Using SevenNet-l3i5 in SevenNet 0.13.0, we search for the biaxial strain in the (001) plane at which the mean nearest-neighbour distance of Ga2InBAs4 (Pm) comes to 2.310 Å, allowing a deviation of 0.002 Å. The calculations cover only the settings 0, +1.2, +2.4 and +3.6 %.

A first calculation at 0 % returns 2.300 Å. So far the value is too low. Given that stretching a crystal usually moves its atoms apart, the search turns to +1.2 %, where the calculation yields 2.311 Å.

The value falls within the tolerance, which concludes the search. Interpolating between the runs, we expect exactly 2.310 Å at about +1.09 %.